**Sifting through crystals that contain oxygen in pursuit of a given band gap**

Which of 11 crystals that contain oxygen has a band gap of 4.300 eV, to within 0.200 eV? To find out, the band gap is calculated for one candidate at a time with r2SCAN+D3(BJ) in VASP 6.6.1. The structures used here come from an earlier relaxation with PBEsol, a different method from the one used for the values.

For every candidate, the mean atomic mass is known in advance:

| candidate | mean atomic mass (u) |
|---|---|
| CO2 (P2_13) | 15 |
| KSbO3 (Fd-3m) | 42 |
| InCuO (Cmme) | 65 |
| SiGeO4 (P6_3mc) | 27 |
| Ba2SnO4 (I4/mmm) | 65 |
| SiGeO4 (C2/m) | 27 |
| KCd2BO3F2 (R32) | 40 |
| Bi2TeCl2O (P-4m2) | 105 |
| Mg2Ag2CO (R3m) | 49 |
| Ge2CO6 (C222) | 28 |
| SrCaSn2O6 (P4/mmm) | 46 |

Looking at earlier results for crystals that contain oxygen, a higher mean atomic mass generally comes with a smaller band gap. This trend, limited to crystals that contain oxygen, shapes the search. We start with KCd2BO3F2, which gives 2.646 eV. The result falls short, pointing to a crystal with a lower mean atomic mass. We take SiGeO4 (P6_3mc), at 27 u, and obtain 4.773 eV. Joining the last two results with a straight line gives a mean atomic mass of about 30 u for the target, and among the remaining crystals Ge2CO6 (28 u) lies nearest. Its result is 4.167 eV. With that result, the search has found its crystal, after three runs.